Which of the 15 crystals of space group P-4m2 has a volume per atom of 29.67 Å³? A result within 0.70 Å³ is accepted, and the volume per atom is obtained for each candidate separately from SCAN calculations in VASP.

The following table gives the known mean atomic mass of every candidate.

```
candidate,mean atomic mass (u)
Ti2Al2Cu2PtIr,83.0
InBN2,38.4
KNa3Te2,60.5
In2SbAs,106.6
B2SbAs,54.6
AlInAs2,72.9
Ga2SbAs,84.0
Al2SbAs,62.7
Al3GaSb4,79.7
Zn2SeS,60.4
InAlSb2,96.3
GaIn5As6,91.1
GaAlSb2,85.1
Y2AlInN4,47.0
Si2GeC,35.2
```

Earlier results for crystals of space group P-4m2 show that those with a higher mean atomic mass mostly have a larger volume per atom. This is used to guide the choice of the next candidate. The search is begun with Al2SbAs, for which 25.96 Å³ is obtained. This is too low, so a crystal with a higher mean atomic mass is taken next: AlInAs2, whose mean atomic mass is 72.9 u. It gives 25.34 Å³. The outcome for AlInAs2 moves away from the target, so the mean atomic mass is seen to be an imperfect guide. The search is continued with the remaining candidates. A value below the target calls for a crystal with a higher mean atomic mass. The choice falls on GaAlSb2 (85.1 u), which yields 29.04 Å³. This result is within the tolerance of the target, so the search among the crystals is complete.